The goal is to find the pressure at which the volume per atom for MgGa2SiO6 (P-6m2) comes to 10.192 Å³, within 0.020 Å³. I ran PBE calculations in Quantum ESPRESSO at several settings. We can only run at 0, 1.5, 3 and 4.5 GPa, which means the closest match among those is the best we can report.

The first setting tried is 4.5 GPa, which gives 10.092 Å³. The current value is too low, and pressure lowers the volume per atom. That makes 3 GPa the sensible next step. It gave 10.197 Å³. That sits within the tolerance of the target, so no further runs are needed. Total: two runs. Between the calculated settings, interpolation puts exactly 10.192 Å³ at around 3.07 GPa.